## Finding the biaxial strain in the (001) plane that gives BPO4 (P1) a chosen minimum direct gap

Runs with PBEsol in VASP 6.6.1 are used to find the biaxial strain in the (001) plane that brings the minimum direct gap of BPO4 (P1) to 5.613 eV, within 0.004 eV. Calculations are available only at -3, -2, -1 and 0 %.

At 0 %, the first run gives 5.524 eV. Too low at the end of the range: the first run leaves only one side to search. Running -1 % next gives 5.559 eV. The last two runs, joined by a straight line, point to about -2.5 %. At -3 %, the nearest available setting, the value is 5.612 eV. The result is within the tolerance, and no further run is needed.